### Searching crystals of four elements for a given maximum zone-centre phonon frequency without LO shift

Let's find a crystal among 13 crystals of four elements whose maximum zone-centre phonon frequency without LO shift is 528.84 cm⁻¹, within 20.00 cm⁻¹. We run UPET with PET-MAD-S 1.6 on one candidate at a time. Here is the bulk modulus for each candidate, known from earlier calculations:

```
candidate     structure  bulk modulus (GPa)
ZrHfN2F2          P-4m2              222.83
Ga2InB2As5        I-4m2               82.22
YAl2InN4            I-4              157.33
Be3CdHgSe5         Imm2               63.26
SnPb3Te2Se2         R3m               40.85
Zr4PdPt3Ge4       P-43m              142.14
AlGa3Bi2As2        P3m1               52.20
Ti3Al2RuN2         P3m1              143.02
InSbS2O2           Cmmm               88.51
Ti4InSnC2         P-6m2              122.00
InCuAsCl     I2_12_12_1               44.05
K2YTe2F            Cmmm               35.98
NbW2SiGe5            Cm              162.30
```

For crystals of four elements, earlier results suggest that a higher bulk modulus mostly goes with a higher maximum zone-centre phonon frequency without LO shift. That tells us which candidate to try.

1. We begin with AlGa3Bi2As2. The calculation gives 311.85 cm⁻¹.
2. With the value below the target, Ti4InSnC2 is tried next for its higher bulk modulus of 122.00 GPa. The result is 591.94 cm⁻¹.
3. A straight line through the last two results puts the target at a bulk modulus of about 106.28 GPa. Of the crystals left, InSbS2O2 comes closest with 88.51 GPa, and it gives 627.72 cm⁻¹.
4. With InSbS2O2 we actually got further from the target, which the rule of thumb didn't predict. Clearly the bulk modulus doesn't decide everything. Since the value is too high, a lower bulk modulus is needed. Be3CdHgSe5, with 63.26 GPa, gives 537.60 cm⁻¹.

That matches the target of 528.84 cm⁻¹, and we can stop after four runs.